### Search among crystals that contain phosphorus for a given effective electron mass

Using LDA in SIESTA, candidates from 13 crystals that contain phosphorus are calculated one after another until one has an effective electron mass of 0.347 mₑ, within 0.020 mₑ. The structures used here were relaxed with PBEsol in advance.

The table lists the band gap of every candidate, taken from earlier calculations.

```json
[
  {"candidate": "Ga5SbAs2P2 (Cm)", "band gap (eV)": 0.41},
  {"candidate": "AlGa2In2P5 (R3m)", "band gap (eV)": 0.87},
  {"candidate": "AlInP2 (P3m1)", "band gap (eV)": 1.35},
  {"candidate": "Ca3Li3SbAsP (P-6)", "band gap (eV)": 0.95},
  {"candidate": "AlGaP2Se8 (C2)", "band gap (eV)": 0.86},
  {"candidate": "Ga6In6SbAs2P9 (Pm)", "band gap (eV)": 0.31},
  {"candidate": "Ga2BP3 (P3m1)", "band gap (eV)": 0.77},
  {"candidate": "AlBP2 (P-4m2)", "band gap (eV)": 0.55},
  {"candidate": "Al2In3SbP4 (Cm)", "band gap (eV)": 0.75},
  {"candidate": "Na6AsPO8 (P23)", "band gap (eV)": 3.21},
  {"candidate": "Ga5SbP4 (I-4m2)", "band gap (eV)": 0.72},
  {"candidate": "AlGaInP3 (P3m1)", "band gap (eV)": 1.00},
  {"candidate": "KInP2S7 (C2)", "band gap (eV)": 1.91}
]
```

Among crystals that contain phosphorus, a larger band gap has mostly gone with a larger effective electron mass in earlier results, and the choice follows this.

1. First: Ga6In6SbAs2P9, with an effective electron mass of 0.045 mₑ.
2. To bring the value up, AlGaInP3 follows, whose band gap of 1.00 eV is larger. Result: 0.117 mₑ.
3. A linear estimate gives a band gap of about 3.20 eV. The closest remaining candidate is Na6AsPO8, at 3.21 eV, with 0.462 mₑ.
4. Above the target. A smaller band gap is tried with KInP2S7 (1.91 eV), which gives 1.353 mₑ.
5. This runs against the rule of thumb: KInP2S7 lands further from the target. Band gap is not the only factor. Since the result lies above the target, the next candidate should have a smaller band gap. The crystal AlInP2, with 1.35 eV, gives 0.341 mₑ.

This is the crystal the search was for, and no further candidate is checked.